This search fixes the pressure for which CuI (zinc blende) reaches a density of 6.42 g/cm³, give or take 0.04 g/cm³. Calculations: PBE+D3, SIESTA 5.4.2. The only settings we can calculate are 0, 2, 4 and 8 GPa.

We begin with 2 GPa, which yields 5.85 g/cm³. The value so far is too low. Since pressure raises the density, the next run moves to 8 GPa, which gives 6.42 g/cm³. The value is close enough to 6.42 g/cm³, so the search closes after two runs.